Using the strain along [1-100] under uniaxial stress to reach a target transverse strain for Li3N (P6_3/mmc)

Here we want to know what strain along [1-100] under uniaxial stress brings the transverse strain of Li3N (P6_3/mmc) to -0.547 %, within a tolerance of 0.050 %. Each step is a calculation with PET-MAD-S 1.6+D3(BJ) using UPET 0.3.1. For this question, the allowed settings are -3, -1.5, +1.5 and +3 %. A run at any other setting is not possible.

To begin, a run at +1.5 % yields -0.274 %.

So far the value is too high. Since a crystal that is stretched in one direction usually shrinks across it, the next setting should lie on the side this points to, so we try +3 %. It gives -0.538 %.

This result is close enough to the target of -0.547 %, and the search stops here after two runs.